We look for the pressure at which the density of Cu2PbPN (P4/mmm) reaches 8.20 g/cm³, within 0.03 g/cm³, and answer this with PET-OMat-S calculations in UPET. We restrict the search to 0, 2, 4 and 6 GPa, since the setup allows runs at these settings only.

The first result is 7.89 g/cm³, at 2 GPa.

The current value is too low, and pressure raises the density. The next run therefore uses 4 GPa and returns 8.05 g/cm³.

A straight line through the last two runs reaches the target at about 5.9 GPa. The nearest available setting is 6 GPa, and it gives 8.22 g/cm³.

With 8.22 g/cm³ at 6 GPa, we reach the target after three runs.